# Matching a target effective hole mass in Al2GaBAs4 (P-42m) by varying the biaxial strain in the (001) plane

The target is an effective hole mass of 0.182 mₑ for Al2GaBAs4 (P-42m), to within 0.005 mₑ. Runs with r2SCAN+rVV10 in VASP at different values of the biaxial strain in the (001) plane are used to locate it. These calculations start from structures that had previously been relaxed with PBEsol. We were able to run the calculations at -1.2, 0, +1.2 and +2.4 %, and at no other settings.

A first calculation at 0 % gives a value of 0.209 mₑ.

The value is above the target. Since one run alone does not indicate the direction, we try -1.2 %, which gives 0.405 mₑ.

Moving the other way, to +1.2 %, gives 0.193 mₑ.

The change was in the right direction but too small, so we go on to +2.4 % and obtain 0.181 mₑ.

The search ends here, since 0.181 mₑ at +2.4 % lies within the tolerance.

For reference, interpolation between the runs gives about +2.30 % as the setting for exactly 0.182 mₑ.